## The maximum zone-centre phonon frequency without LO shift of crystals of space group Pmmm: finding a suitable crystal

Which of 14 crystals of space group Pmmm has a maximum zone-centre phonon frequency without LO shift of 651 cm⁻¹, within 20 cm⁻¹? To answer this, we calculate the maximum zone-centre phonon frequency without LO shift of one candidate after another with MACE-MPA-0 in MACE.

The mean atomic mass of each candidate is already known and is listed below.

| candidate | mean atomic mass (u) |
|---|---|
| Fe3Co4Pt5 | 114.9 |
| ScVGa2 | 58.8 |
| KMgHBr2 | 44.8 |
| CoPt3Si8 | 72.4 |
| BaZrHfPbO6 | 71.0 |
| FeCoNiPd | 70.0 |
| Ti2TaAl3 | 59.6 |
| TiNb2VO8 | 34.4 |
| Ba2ScCu3O7 | 47.9 |
| Mn3In2Ru3C2 | 72.2 |
| Al6Cu5Rh | 48.5 |
| Al7NiCu4 | 41.8 |
| ZrNbSiGe | 71.2 |
| KLaSi4 | 48.4 |

Among crystals of space group Pmmm, a higher mean atomic mass has mostly gone together with a lower maximum zone-centre phonon frequency without LO shift in earlier results. We use this tendency to choose among the candidates.

We begin with Ti2TaAl3, for which the calculation gives 292 cm⁻¹. The value lies below the target, which points to a crystal with a lower mean atomic mass. For TiNb2VO8, with 34.4 u, the result is 651 cm⁻¹. The value is within the tolerance of the target, and this crystal is the one sought.